Finding a crystal with a chosen work function among films that contain germanium

Which of 14 films that contain germanium has a work function of 4.29 eV, within 0.08 eV? I calculate the work function candidate by candidate with PBEsol in GPAW 26.7.0.

Known values of the mean nearest-neighbour distance, from earlier calculations, for each candidate:

| candidate | crystal structure | film | mean nearest-neighbour distance (Å) |
|---|---|---|---|
| ZrSiGe(001) | C2/c | 6.8 Å | 2.6208 |
| CuIrGe2(010) | Pnnm | 6.6 Å | 2.4186 |
| Si4GeC(100) | Imm2 | 7.2 Å | 2.1383 |
| SiGeSn2(010) | Cm | 8.3 Å | 2.6101 |
| SiGe2Pb(11-20) | R3m | 8.3 Å | 2.4890 |
| Ba3Ge2(100) | P4_32_12 | 6.2 Å | 3.0245 |
| Hf3Ge2(100) | P4/mbm | 10.7 Å | 2.6878 |
| TiVSi2Ge2(100) | C2 | 6.3 Å | 2.5093 |
| ScNbSiGe(010) | Pmc2_1 | 5.2 Å | 2.5330 |
| TiPtGe2(010) | Pmc2_1 | 19.3 Å | 2.5328 |
| CoPtSiGe(001) | P2_1 | 11.0 Å | 2.3593 |
| LaCu2Ge2(100) | I4/mmm | 8.4 Å | 2.5503 |
| TiNiGe(100) | Pnma | 12.4 Å | 2.3732 |
| GeSiC2(11-20) | R3m | 4.7 Å | 1.6691 |

For films that contain germanium, earlier results show the mean nearest-neighbour distance and the work function mostly moving in opposite directions: a larger mean nearest-neighbour distance, a smaller work function. I choose the candidates with this in mind.

My first calculation is for Si4GeC(100). It gives 4.82 eV. The last value is too high. I continue with CoPtSiGe(001), whose mean nearest-neighbour distance of 2.3593 Å is larger, and get 5.18 eV. For CoPtSiGe(001), the value went the wrong way, contrary to the rule of thumb, so the mean nearest-neighbour distance does not decide everything. I go on. With the result above the target, I go to a larger mean nearest-neighbour distance and calculate ZrSiGe(001) (2.6208 Å). It gives 3.66 eV. I estimate with a straight line through the last two results that the target lies at a mean nearest-neighbour distance of about 2.5124 Å. The nearest remaining candidate, TiVSi2Ge2(100) (2.5093 Å), gives 4.32 eV. This is the crystal sought. The search is complete.